The aim is to find the strain along [100] under uniaxial stress at which the band gap of Ca2TaAlO6 (I4/m) reaches 5.94 eV, to within 0.01 eV. This is answered with HSE06@PBE calculations in GPAW. The crystal structures were relaxed beforehand with LDA, a different method from the one used for the values here. Runs may be carried out at -3, -2, -1 and 0 %, and at no other settings.

The first run, at 0 %, gives 5.99 eV. Next is -2 %, which gives 5.94 eV. It was chosen because the first run, at an extreme of the range, gave a value above the target, so only one side of the range was left to search. The result is within tolerance, which concludes the search.